Calculations with PET-OMat-S in UPET 0.3.1 are used to track down the strain along [100] under uniaxial stress at which the density of Ta2MoC3 (I4/mmm) comes to 12.63 g/cm³, allowing a margin of 0.01 g/cm³. Because runs can only be performed at -3, -2, -1 and 0 %, the question comes down to choosing among these settings.

A first calculation at 0 % yields 12.45 g/cm³.

So far the result is too low. Physics offers a guide here: stretching a crystal usually lowers its density. Following that hint, the next run uses −2 % and yields 12.58 g/cm³.

A straight line through the last two runs reaches the target at about −2.8 %. The nearest available setting is −3 %, which gives 12.63 g/cm³.

That falls inside the tolerance, which brings the search to a close.